Setting the mean nearest-neighbour distance of Cu2O (Pn-3m) by biaxial strain in the (111) plane

This search uses rigid-ion Morse in LAMMPS to find out at which biaxial strain in the (111) plane the mean nearest-neighbour distance of Cu2O (Pn-3m) comes to 1.857 Å, within 0.001 Å. For this, the options are 0, +1, +2 and +3 %, with nothing outside that list.

The search opens with a run at 0 %. The result is 1.849 Å.

The current value is too low. It is known that stretching a crystal usually moves its atoms apart, so +2 % is the sensible next setting. It gives 1.856 Å. Close enough to 1.857 Å, so no further runs are needed.